### The hunt through crystals that contain magnesium for a given band gap

The goal is a crystal with a band gap of 3.6 eV, within 0.1 eV, from a pool of 9 crystals that contain magnesium. Calculations with r2SCAN, run in VASP, check the candidates one by one. All geometries had first been relaxed with PBE, a different method from the one used here.

We already have the mean atomic mass of each crystal, as listed here.

\begin{tabular}{lrr}
\hline
candidate & structure & mean atomic mass (u) \\
\hline
MgGeBiP & R3m & 84.22 \\
Mg10GeBi & C2 & 43.72 \\
MgBe2Pb2S5 & C2/m & 61.70 \\
Mg4SiSnO8 & F-43m & 26.57 \\
Mg2Cd3SeS4 & R3m & 59.31 \\
MgSeO4 & Cmcm & 27.88 \\
Mg2Te3C2O3 & C2 & 50.34 \\
MgZn & R-3m & 44.84 \\
MgSiO3 & R3c & 20.08 \\
\hline
\end{tabular}

Within crystals that contain magnesium, earlier results link a higher mean atomic mass to a smaller band gap in most cases. That link steers the choice.

We begin with MgSiO3. Its band gap comes out as 5.9 eV.

Since the result is too high, the search turns to Mg10GeBi, whose mean atomic mass is higher at 43.72 u. Its result is 0.0 eV.

The last two results, taken along a straight line, suggest a mean atomic mass of about 29.30 u. Among the remaining candidates, MgSeO4 with 27.88 u lies closest. Its result is 3.6 eV.

That is close enough to the target to end the search, after three runs, with this crystal.